Here 11 crystals that contain iron are screened for a Young's modulus of 89.28 GPa, within 7.00 GPa. The Young's modulus of each candidate is computed separately with PET-OMat-S in UPET 0.3.1. The volume per atom of each candidate is known from earlier calculations. The following table lists these values.

```
candidate              volume per atom (Å³)
Y3Sc3FeSb2 (Amm2)                      24.5
GaFe2Co3 (P4/mmm)                      11.7
FeNi2 (I4/mmm)                         11.0
Mn3Fe5Pt2 (R-3m)                       12.2
Fe2Co3Ni3 (P-4m2)                      11.0
LaFe2Ir2As12 (C2/m)                    18.1
Mn4Fe3Co4Ni4Cu (I4mm)                  11.8
Fe5Ni3Pt2 (P2/m)                       12.4
ThFeB4 (Cmmm)                          10.4
MnFe4Co3 (Pm)                          11.5
Fe2NiPtB4 (Pm)                          8.7
```

The choice of candidates rests on earlier results for crystals that contain iron. In these, the Young's modulus is mostly lower where the volume per atom is larger.

1. Beginning with Fe2NiPtB4, the calculated Young's modulus is 264.64 GPa.
2. The result is above the target. The next candidate, LaFe2Ir2As12, has a larger volume per atom of 18.1 Å³ and gives 214.36 GPa.
3. Since the result is too high, Y3Sc3FeSb2 is chosen next for its larger volume per atom of 24.5 Å³. It yields 85.14 GPa.

This crystal is therefore the one that was sought.